# Locating a target band gap among crystals that contain germanium

The aim was to find which of 14 crystals that contain germanium has a band gap of 3.010 eV to within 0.100 eV. Candidates were calculated one after another with SIESTA 5.4.2 at the LDA level.

The mean nearest-neighbour distance of each candidate, as known from earlier calculations, is listed in the following table.

```
candidate	structure	mean nearest-neighbour distance (Å)
GeSnSe4	P2/m	2.642
TiSi2GeO8	P3m1	1.658
SiGe3O8	P3m1	1.672
Hf3Ta3Ge2C4	P3m1	2.138
AlGe2SbTe5	P3m1	2.886
Si2Ge3Sn	I-4m2	2.444
Li2WGeO6	R-3	1.902
Y2Ge2O5	P-3m1	2.267
Al2Ge2Te5	P-3m1	2.829
Li2CdGeO4	Pmn2_1	1.858
Ge3Te2Se	P-3m1	2.890
In4Si2GeSnO14	Cm	1.799
GeSnBi4Te8	C2/m	3.044
Si3Ge2SnC2	R3m	2.134
```

The choice of the next candidate was based on earlier results for crystals that contain germanium, according to which a larger mean nearest-neighbour distance is mostly accompanied by a smaller band gap.

A value of 4.461 eV was obtained for the first candidate, TiSi2GeO8. Since the value exceeded the target, Hf3Ta3Ge2C4, with a larger mean nearest-neighbour distance of 2.138 Å, was calculated next, yielding 0.000 eV. Fitting a straight line to the last two results pointed to a mean nearest-neighbour distance of about 1.814 Å. Next was In4Si2GeSnO14, with 1.799 Å, the nearest available. Result: 2.147 eV. A straight line through the last two results put the target at a mean nearest-neighbour distance of about 1.663 Å. Of the candidates left, SiGe3O8 came nearest, at 1.672 Å, and gave 3.047 eV. This crystal is therefore the one that was sought, and the search was ended.